Task: among 13 films with (100) faces, find one with a band gap of 0.9 eV, within 0.1 eV. The band gap is calculated one candidate at a time with r2SCAN in VASP.

Candidates and their mean nearest-neighbour distance, from earlier calculations:

```
candidate        crystal structure    film  mean nearest-neighbour distance (Å)
ZrSO(100)                   P4/nmm   5.4 Å                                 2.28
ZnSiN2(100)                 Pna2_1   5.2 Å                                 1.71
Y2Pd2Pb(100)                P4/mbm   7.7 Å                                 2.87
Cd5Se2S3(100)                I-4m2   4.2 Å                                 2.50
ZrHfO4(100)                   Cmmm  10.2 Å                                 2.02
Nb2CN(100)                    Imm2   8.9 Å                                 2.14
TiMoC(100)                   I-4m2   6.3 Å                                 2.03
In3SbAs2(100)                I-4m2   8.8 Å                                 2.67
SiO2(100)                   rutile  12.6 Å                                 1.74
Ca4Bi2O(100)                I4/mmm   9.4 Å                                 2.70
Al2InSbAs2(100)               Imm2  10.5 Å                                 2.51
Cr2In(100)                  I4/mmm   9.0 Å                                 2.36
NbAs2(100)                    C2/m   8.1 Å                                 2.62
```

In earlier results on films with (100) faces, mean nearest-neighbour distances and band gaps mostly move in opposite directions: a larger mean nearest-neighbour distance, a smaller band gap. That guides the choice.

Starting with Y2Pd2Pb(100) gives 0.0 eV. To bring the value up, the next candidate has a smaller mean nearest-neighbour distance: In3SbAs2(100) (2.67 Å). It returns 0.9 eV. With this result, the crystal sought is identified.